This entry determines, by PBEsol calculations in VASP 6.6.1, the biaxial strain in the (110) plane at which RbZnF3 (cubic perovskite) attains a maximum zone-centre phonon frequency without LO shift of 376.6 cm⁻¹ within 0.6 cm⁻¹. The available settings are limited to -1, 0, +1 and +2 %. No other settings can be run.

The run at 0 % comes first and gives 378.1 cm⁻¹.
This lies too high, but from one point I cannot tell which way the setting should move. A second run at +1 % gives 376.6 cm⁻¹.
With this value inside the tolerance, the search is complete after two runs.